So here's the problem: for Mg3Si2GeP6 (P31m), what share of Mg replaced by Zn gives a lattice parameter a of 6.736 Å, to within 0.010 Å? We'll work it out with SevenNet-l3i5 calculations in SevenNet 0.13.0. We can only run the calculation at a fixed set of settings, namely 0, 33.3, 66.7 and 100 %.

We start at 33.3 % and get 6.792 Å. We're above the target, and from one run we can't see which way to go. The next run, at 0 %, gives 6.836 Å. A straight line through the last two results hits the target at roughly 76 %. The nearest setting to that is 66.7 %, which gives 6.730 Å. That meets the target of 6.736 Å within the tolerance. The search took three runs in total.

For reference, here is every run in the order it was made.

| share replaced (%) | a (Å) |
|---|---|
| 33.3 | 6.792 |
| 0 | 6.836 |
| 66.7 | 6.730 |